## Workflow record: maximum zone-centre phonon frequency without LO shift of Al3Sb2As (Imm2) controlled by biaxial strain in the (001) plane

At which biaxial strain in the (001) plane would the maximum zone-centre phonon frequency without LO shift of Al3Sb2As (Imm2) come to 331.92 cm⁻¹, within 0.80 cm⁻¹? This was determined by PET-OMat-S calculations in UPET. Runs were possible only at the following settings: 0, +0.8, +1.6 and +2.4 %.

A first calculation was made at 0 %. The result was 333.44 cm⁻¹. A value that was too high came from the first run, which had used the setting at the end of the range. The search therefore continued with +0.8 % on the only side left, and this run gave 329.49 cm⁻¹. The target of 331.92 cm⁻¹ fell between the results of 0 % and +0.8 %, two neighbouring settings, and neither result was within the tolerance. The search therefore ended without a match. Of the two, 0 % came closest, with 333.44 cm⁻¹. Interpolating linearly between the two results gave an estimate of about +0.31 % for the target.